A crystal with a band gap of 0.9 eV, within a tolerance of 0.1 eV, is sought among 8 crystals that contain gallium. Calculations are performed one crystal at a time, with RPBE+D3 in VASP. Prior to these calculations, the structures had been relaxed using PBE+D3(BJ). Known values of the mean atomic mass for all candidates are given in the following table.

```
candidate    structure  mean atomic mass (u)
GaTlTeSe         P-6m2                 120.2
Ga2Au2Se3S        P3m1                 100.3
Ga3InSe4            Cm                  80.0
Ga6TeSe2S3          Cm                  66.7
Ga6In2Se5S3       P3m1                  71.2
Ga2In2Se3S        P3m1                  79.8
Ga2SeS            P3m1                  62.6
GaInTeSe            Cm                  97.8
```

Earlier results for crystals that contain gallium show that those with a higher mean atomic mass mostly have a smaller band gap. This is used to guide the choice of candidates.

GaTlTeSe was calculated first and yielded 0.0 eV. Being below the target, the result points to a lower mean atomic mass. For Ga3InSe4 (mean atomic mass 80.0 u), the calculation gave 0.7 eV. A linear estimate from the last two points places the target near a mean atomic mass of 68.5 u. The closest remaining candidate is Ga6TeSe2S3, at 66.7 u, which yielded 1.1 eV. A straight line through the last two results put the target at a mean atomic mass of about 73.3 u. Of the remaining candidates, Ga6In2Se5S3 came nearest (71.2 u) and gave 0.9 eV. The target of 0.9 eV is thereby met within the tolerance, and this crystal is identified as the one sought.